### Selecting a crystal with a prescribed minimum direct gap from crystals that contain molybdenum

This section searches 11 crystals that contain molybdenum for a minimum direct gap of 1.230 eV, with a tolerance of 0.090 eV. Each candidate is calculated in turn with r2SCAN+D3(BJ) using the unnamed code.

For each candidate, the formation energy is known from earlier calculations and is given below.

| candidate | structure | formation energy (eV/atom) |
|---|---|---|
| WMoTe2Se2 | P-6m2 | -0.388 |
| WMo2S6 | Cm | -1.046 |
| WMo3S8 | Pmm2 | -1.051 |
| MoSnS4 | P-6m2 | -0.568 |
| WMoTe2S2 | Cm | -0.593 |
| MoSiSn | P3_212 | 0.007 |
| WMoSe2S2 | P-6m2 | -0.830 |
| Sr2ZnMoO6 | I4/m | -2.635 |
| Mo2SeS3 | Pm | -0.985 |
| W2MoSeS5 | Cm | -0.958 |
| Sr2CaMoO6 | I4/m | -2.965 |

Within crystals that contain molybdenum, earlier results link a higher formation energy to a smaller value of minimum direct gap in most cases. The candidates are chosen accordingly. The first candidate is Mo2SeS3, with a minimum direct gap of 1.657 eV. The result lies above the target. The search therefore moves to MoSnS4, whose formation energy is higher at -0.568 eV/atom, and obtains 1.210 eV. This is the crystal that was looked for, and the search ends.